## A search of crystals that contain antimony for a chosen transverse speed of sound

This entry searches 14 crystals that contain antimony for one whose transverse speed of sound is 2.04 km/s to within 0.04 km/s. Candidates are calculated one after another with MACE-MPA-0, using MACE.

Earlier calculations have already provided the mean nearest-neighbour distance of every candidate, summarised in the table that follows.

| candidate | mean nearest-neighbour distance (Å) |
|---|---|
| AlGa2SbN2 (Cm) | 2.0393 |
| AlGa2In2Sb3As2 (Cm) | 2.5894 |
| In3SbAs2 (Cm) | 2.7103 |
| AlIn2AuSb4 (P-4m2) | 2.7339 |
| SrIn2SbP (P6_3mc) | 2.8644 |
| Al2InSb2As (Cm) | 2.5880 |
| Al3SbAs2 (I-4m2) | 2.5160 |
| La3Rh3SnSb2 (Amm2) | 2.9254 |
| Mg3Sb2P4 (P-43m) | 2.6465 |
| AlGa2InSb4 (R3m) | 2.7022 |
| Sc2NbSbO8 (Cm) | 1.9644 |
| AlGaSbP (Pm) | 2.4491 |
| Al4Sb3As3P4 (R3m) | 2.4813 |
| Al3In2SbAs4 (Cm) | 2.5304 |

Earlier results for crystals that contain antimony point to a tendency for the transverse speed of sound to be lower when the mean nearest-neighbour distance is larger, and the search makes use of this.

The crystal AlIn2AuSb4 comes first, and its transverse speed of sound turns out to be 1.52 km/s.

The value is too low, which points to a smaller mean nearest-neighbour distance. The next choice, Al4Sb3As3P4 at 2.4813 Å, yields 2.09 km/s.

A straight line through the last two results puts the target at a mean nearest-neighbour distance of about 2.5035 Å. Of the candidates left, Al3SbAs2 comes nearest, at 2.5160 Å, and gives 2.76 km/s.

With Al3SbAs2 the value went the wrong way, despite what the mean nearest-neighbour distance suggested, so more than the mean nearest-neighbour distance is at work here. Further candidates follow. Since the result lies above the target, the next candidate should have a larger mean nearest-neighbour distance. The crystal In3SbAs2, with 2.7103 Å, gives 1.84 km/s.

The last two results, taken on a straight line, point to a mean nearest-neighbour distance of about 2.6681 Å, so Mg3Sb2P4 is chosen, whose mean nearest-neighbour distance of 2.6465 Å is closest among those left. It gives 2.07 km/s.

With this the result falls inside the tolerance, which identifies the crystal that was looked for.